## Adjustment of pressure to reach the required volume per atom of InCuO2 (P4mm)

At which pressure does the volume per atom of InCuO2 (P4mm) come to 12.5 Å³, within 0.2 Å³? PBE calculations in VASP 6.6.1 were used to find out. Only the settings 0, 4, 8, 12 and 16 GPa were available for runs.

The search started at 0 GPa, which gave 13.2 Å³. The last result was too high. The next setting, 8 GPa, was chosen on the side indicated by the fact that pressure lowers the volume per atom. It gave 11.6 Å³.

By linear estimate from the two latest runs, the target lay near 3.5 GPa. The next run used 4 GPa and gave 12.0 Å³. Although 12.5 Å³ fell between the results for 0 GPa and 4 GPa, neither was within the tolerance, and these two settings were adjacent. The closest run was 4 GPa, which gave 12.0 Å³. By linear interpolation, the target corresponded to about 2.3 GPa.